**Finding a set band gap among crystals of space group Cm**

Target: a band gap of 3.986 eV, within 0.200 eV. Candidates: 16 crystals of space group Cm. Each is calculated in turn with r2SCAN in GPAW. The calculations use structures relaxed beforehand with PBEsol. Candidates and their known mean atomic mass:

```
candidate     mean atomic mass (u)
Ga3In3As5P                    79.9
Zr2SiGe3                      71.4
Ba3CdSiGe4                    93.7
GaSn11                       114.6
YAl2Ga4InN8                   40.5
Cd4Se3S                       89.8
KPH2SO3                       19.0
Si4Ge3Pb2C3                   65.1
Al3GaO6                       24.7
Ga2InP3                       57.9
Ga6Bi5Sb                     132.1
Al4GaInN6                     31.4
Cd6Te5Se                     116.0
AlGaIn2SbAs3                  84.1
SiGe2C3                       34.9
AlGa4InN6                     42.1
```

For crystals of space group Cm, earlier results indicate that the band gap is mostly smaller where the mean atomic mass is higher. The search uses this to decide which candidate to try.

AlGa4InN6 is calculated first. It gives 2.072 eV. Too low. Next is a crystal with a lower mean atomic mass, Al3GaO6 at 24.7 u. Result: 4.108 eV. That matches 3.986 eV. Search done after two runs.